### Choosing the biaxial strain in the (001) plane that gives HfSnTe2S2 (Imma) a wanted density

The question is at which biaxial strain in the (001) plane the density of HfSnTe2S2 (Imma) reaches 5.937 g/cm³, within 0.010 g/cm³. Calculations with r2SCAN in VASP answer it. The available settings are limited to -2.4, -1.2, 0, +1.2 and +2.4 %.

At 0 %, the first run gives 6.073 g/cm³.

The current value is too high. From physics, stretching a crystal usually lowers its density. The search therefore moves to +1.2 %. This run gives 6.005 g/cm³.

A straight line through the two latest runs suggests about +2.4 %. The run is made at +2.4 %, the closest available setting. It gives 5.941 g/cm³.

The search is complete. At +2.4 % the result is 5.941 g/cm³, close enough to 5.937 g/cm³.